For 16 crystals that contain oxygen, the transverse speed of sound is not yet known. The crystal that reaches 4.9 km/s, within 0.1 km/s, is located by calculating the candidates successively with SevenNet-0+D3(BJ) in SevenNet.

The following table gives the mean atomic mass of every candidate, which is available beforehand:

| candidate | structure | mean atomic mass (u) |
|---|---|---|
| HfSiGe2O8 | C2/m | 40 |
| Bi4BrCl3O4 | Amm2 | 91 |
| Sc3InO6 | Pc | 35 |
| HfSiN2O | Cc | 50 |
| K3NaSe2O8 | P-3m1 | 30 |
| Sr2ZrTiO6 | Amm2 | 41 |
| SnSiO4 | P2 | 35 |
| SrTaSbO6 | F-43m | 54 |
| ScTaPb2O6 | Amm2 | 74 |
| ScIn3O6 | P-3m1 | 49 |
| ScAlCu2O4 | C2/m | 33 |
| ScInCu2O4 | C2/m | 44 |
| Sc3AlO6 | R3 | 26 |
| HfSnPb2O6 | C2/m | 81 |
| ScAlO3 | R3c | 24 |
| RbKSn2O3 | R-3m | 59 |

The selection is guided by a trend found earlier for crystals that contain oxygen: those with a higher mean atomic mass tend to have a lower transverse speed of sound.

The search begins with HfSiN2O. Its transverse speed of sound is calculated to be 2.9 km/s. Being too low, this result points to a crystal with a lower mean atomic mass. The choice falls on Sc3AlO6 (26 u), which yields 4.7 km/s. Since the value is too low, ScAlO3 is calculated next, its mean atomic mass (24 u) being lower. The result is 4.9 km/s. The search thus ends with this crystal, whose value matches the target of 4.9 km/s within the tolerance.